## Finding the strain along [0001] under uniaxial stress that gives GaAlN2 (P3m1) the band gap we want

At which strain along [0001] under uniaxial stress does GaAlN2 (P3m1) reach a band gap of 3.864 eV, within 0.010 eV? I worked this out with HSE06@PBE calculations in GPAW 26.7.0. Relaxation of the structures was done earlier, with PBEsol. The setup allows runs at -1, 0, +1 and +2 %, but not at any other setting.

The first run, at 0 %, gave 4.071 eV. Too high, but with only one run I couldn't tell which way to move. A second run at +1 % gave 3.970 eV.

Drawing a straight line through the last two results puts the target near +2.0 %, so I went to the closest setting, +2 %, and got 3.864 eV. This lands close enough to the target of 3.864 eV, and the search ended after three runs.